Using LDA in Elk, runs on BP (zinc blende) are made at several values of strain along [001] under uniaxial stress until the band gap comes to 1.079 eV, within 0.030 eV. All calculations start from geometries relaxed with HSE06. It should be recorded that runs were possible at -2.4, -1.6, -0.8 and 0 % and at no other settings.

A first calculation was made at 0 %. It gave 1.175 eV.

Because the first run was made at the extreme setting and its result was too high, the search can proceed in one direction only. The run at -1.6 % followed and gave 0.875 eV.

A straight line through the last two runs reaches the target at about -0.51 %. The nearest available setting, -0.8 %, gave 1.026 eV.

No available setting gives a result within the tolerance. The two settings on either side of the target of 1.079 eV are -0.8 % and 0 %, and the closer of them is -0.8 %, which gave 1.026 eV. Linear interpolation between their results indicates a setting of about -0.52 %.